InSb (wurtzite): which thickness of a film with (10-10) faces gives an electron affinity of 3.72 eV, to within 0.02 eV? Calculations with PBEsol in VASP should answer this. Calculations are limited to the settings 4, 8, 12 and 15.9 Å.

First run at 12 Å: 3.99 eV.

Result above target, direction not yet known. A further run at 4 Å gives 3.73 eV.

Inside the tolerance, so search finished. Total: two runs.